Selecting among crystals that contain potassium by band gap

The task is to find, among 11 crystals that contain potassium, a crystal with a band gap of 4.4 eV. The tolerance is 0.2 eV. The calculations use TPSS in VASP 6.6.1, one candidate at a time. All structures had already been relaxed with PBEsol. This is a different method from the one used for the values. Before the search, the mean atomic mass is known for all candidates. Here are the values.

| candidate | structure | mean atomic mass (u) |
|---|---|---|
| K2HgO2 | I4/mmm | 62 |
| K2PdF4 | P4/mmm | 37 |
| KLaHfNbO6 | F-43m | 55 |
| KIn9CoNi | P-6m2 | 99 |
| K2VAgTe4 | Fddd | 93 |
| KCu3O2 | R-3m | 44 |
| KLiBi2O6 | R32 | 56 |
| KBrO3 | P2_1/m | 33 |
| K3Mo2IO7 | P6_3/mmc | 42 |
| KClO3 | P2_1/m | 25 |
| KIO3 | P2_1/m | 43 |

For crystals that contain potassium, earlier results link mean atomic mass and band gap. When the mean atomic mass is higher, the band gap is mostly smaller. This guides the search.

The first crystal tried is K2HgO2. The result is 2.4 eV.

The result is too low. The search moves to a lower mean atomic mass. The next candidate is K2PdF4, at 37 u. It yields 1.6 eV.

K2PdF4 did not bring the value closer to the target. The rule of thumb fails in this case. So the mean atomic mass does not settle everything. We go on with the search. Since the result is too low, the next candidate has a lower mean atomic mass. It is KClO3, whose mean atomic mass is 25 u. The calculation gives 5.7 eV.

By a straight line through the last two results, the target lies near a mean atomic mass of 29 u. We take KBrO3, whose mean atomic mass of 33 u is closest among those left. It gives 4.5 eV.

The value meets the target of 4.4 eV. The search ends with this crystal.